At which biaxial strain in the (001) plane does the volume per atom of HfSnO4 (Cmmm) reach 12.413 Å³, within 0.030 Å³? Calculations with PBEsol in VASP answer this. Only the settings 0, +1, +2 and +3 % are available for runs.

A first run at 0 % yields 12.307 Å³. The value is too low, and stretching a crystal usually gives it more volume. The next setting is therefore +1 %, with a result of 12.476 Å³. The search ends without a match: the results for 0 % and +1 %, adjacent settings, lie on either side of 12.413 Å³, yet both miss the tolerance. +1 % comes closest, giving 12.476 Å³. Interpolating linearly between them gives about +0.6 %.